This section asks one question. What strain along [100] under uniaxial stress gives Ta3NbP4 (Pm) a uniaxial stress of 1.26 GPa, within 0.20 GPa? Runs with PBE in VASP settle it. We can compute results at -2.4, -1.2, +1.2 and +2.4 %, and at no other setting.

A first run at -2.4 % gives -4.17 GPa. A value that is too low calls for a change of setting. Since more stretching needs more tensile stress, the change went toward +1.2 %. This gave 1.31 GPa.

The result lies within the tolerance. No further runs are needed. Between the runs, the value should equal 1.26 GPa at about +1.17 %.